At which biaxial strain in the (001) plane does the density of MnTe (Cmcm) equal 6.919 g/cm³, within 0.020 g/cm³? Calculations with PBEsol in VASP settle it. Settings are fixed in advance. They are 0, +1.5, +3 and +4.5 %, and runs are possible at these only.

A first calculation at 0 % gives 7.124 g/cm³.

The value so far is too high. It is known that stretching a crystal usually lowers its density. The next setting is therefore +1.5 %. It gives 7.016 g/cm³.

A linear estimate from the last two runs points to about +2.8 %. The closest setting that can be used is +3 %. The result there is 6.913 g/cm³.

That is close enough to 6.919 g/cm³. No further runs are needed.